Pressure as a means of setting the minimum direct gap of CuSbSO (R3m)

This section determines the pressure at which CuSbSO (R3m) attains a minimum direct gap of 1.38 eV, within 0.01 eV, using PBE calculations carried out in Quantum ESPRESSO. Calculations are available at 0, 2, 4 and 8 GPa and at no other settings.

The search opens with a run at 2 GPa, which gives 1.45 eV. Too high as it stands, the result leaves open which direction to take, so a second calculation follows at 8 GPa. It yields 1.60 eV. According to a straight line through the two most recent results, the target lies at about -0.8 GPa. Since the nearest setting available is 0 GPa, the next run is made there and gives 1.37 eV. The target of 1.38 eV is thereby met within the tolerance, after three runs in all.